## Share of Mo replaced by Pb and the distance to the site's neighbours of WMo2 (C2/m)

The share of Mo replaced by Pb is varied until the calculated distance to the site's neighbours of WMo2 (C2/m) comes within 0.002 Å of 2.812 Å. All runs use PBEsol in the unnamed code. The admissible settings for a run are limited to 0, 4.17, 6.25 and 25 %.

The initial run is made at 4.17 % and gives 2.807 Å.

This value is too low, and a single run does not show which way to go. A second run is therefore made at 25 %, giving 2.832 Å.

A straight line through the last two runs reaches the target at about 8.3 %. The nearest available setting, 6.25 %, gives 2.813 Å.

As this is within the tolerance of the target value, no further runs were made. The search required three runs.